## Finding the pressure that gives CoSbS (Pmn2_1) a chosen lattice parameter b

We want to know at which pressure the lattice parameter b of CoSbS (Pmn2_1) comes to 4.727 Å, allowing a deviation of 0.004 Å. Calculations with PBEsol in VASP 6.6.1 give the answer. The set of allowed settings is limited to 0, 2.5, 5 and 7.5 GPa.

The search begins with a run at 0 GPa, which gives 4.788 Å. At this point the value is too high. It is known that pressure usually shortens the lattice parameters, so the search moves to 2.5 GPa. The result there is 4.758 Å. A straight line through the last two runs reaches the target at about 5.1 GPa. The nearest available setting is 5 GPa, which gives 4.730 Å. Since this is close enough to 4.727 Å, the search is complete.